This section searches for the strain along [111] under uniaxial stress that gives ZnS (zinc blende) a uniaxial stress of -0.481 GPa, within 0.100 GPa, using Stillinger-Weber in LAMMPS. Only the settings -1.5, -0.75, +0.75 and +1.5 % can be used for runs.

A first run at -1.5 % yields -1.046 GPa. So far the result is too low, and more stretching needs more tensile stress. The search therefore moves to -0.75 %, on the side that corrects this, and obtains -0.465 GPa. The result is within the tolerance, which ends the search.